Among 12 crystals that contain germanium, we look for one with a volume per atom of 24.03 Å³ ± 0.60 Å³. Candidates are calculated one by one with WC in SIESTA. The table lists the known mean atomic mass of every candidate.

| candidate | mean atomic mass (u) |
|---|---|
| GeBiSbTe4 (I-4m2) | 131 |
| GeBiSbS4 (I-4m2) | 76 |
| NiPdSiGe (Pm) | 66 |
| Hf2GeSnO8 (Cmm2) | 56 |
| GeSnS2 (R-3m) | 64 |
| Si7Ge (P3m1) | 34 |
| Si2GeC (R3m) | 35 |
| Si2Ge3Sn (I-4m2) | 65 |
| Ni8Si6GeSn (Amm2) | 52 |
| SiGe3O8 (C2/m) | 31 |
| GeBiSbSe4 (I-4m2) | 103 |
| SiGe9 (R3m) | 68 |

Earlier calculations on crystals that contain germanium show mean atomic masses and volumes per atom rising mostly together: a higher mean atomic mass tends to come with a larger volume per atom. The search relies on this.

Ni8Si6GeSn is calculated first and gives 12.27 Å³. The value is too low. Moving to a higher mean atomic mass, we take GeBiSbSe4, whose mean atomic mass is 103 u, and obtain 26.86 Å³. To bring the value down, the next choice has a lower mean atomic mass: GeBiSbS4, with 76 u, giving 23.77 Å³. This crystal is the match, and the search concludes.